### On the choice of biaxial strain in the (001) plane for a specified in-plane stress in HfN (rock salt)

The question is at which biaxial strain in the (001) plane the in-plane stress of HfN (rock salt) reaches 14.15 GPa, within 2.00 GPa. It is answered by calculations with MACE-MPA-0 in MACE. At settings other than -3, -1.5, +1.5 and +3 %, no runs could be done.

At -3 %, the first calculation yields -21.16 GPa. It is known that more stretching needs more tensile stress. With the current value too low, the search therefore moves to -1.5 %, where the result is -9.32 GPa.

A straight line through the last two runs reaches the target at about +1.5 %. The nearest available setting is +1.5 %, which gives 7.53 GPa. A linear estimate from the last two results places the target near +2.7 %. The run is made at +3 %, the closest available setting, and yields 13.71 GPa. Since this value satisfies the tolerance, the search terminates after four runs.